## Which value of the biaxial strain in the (0001) plane brings AlInP2 (P3m1) to the wanted volume per atom

The question was what biaxial strain in the (0001) plane brings the volume per atom of AlInP2 (P3m1) to 23.1 Å³, give or take 0.1 Å³. I searched for the answer with MACE-MPA-0 in MACE. I can't choose the setting freely. The runs can be done at -4.5, -3, -1.5 and 0 % and at no other values.

I started at 0 % and got 23.6 Å³. The value so far was too high. Since stretching a crystal usually gives it more volume, I knew which side to go to, and the next run at -1.5 % gave 23.1 Å³. Close enough to the target, so I stopped here.